At which strain along [001] under uniaxial stress does BaTiO3 (cubic perovskite) have a volume per atom of 12.92 Å³, to within 0.01 Å³? We address this with PBEsol calculations in GPAW 26.7.0. The set of possible settings was limited to 0, +1.5, +3 and +4.5 %.

Run one is at 0 %, with a result of 12.63 Å³.

The result so far is too low. It is known that stretching a crystal usually gives it more volume. The next run therefore uses +1.5 %. It gives 12.72 Å³.

Fitting a straight line to the last two runs points to about +4.8 %. We take +4.5 % as the nearest option. The result is 12.92 Å³.

The tolerance is met, and the search stops after three runs.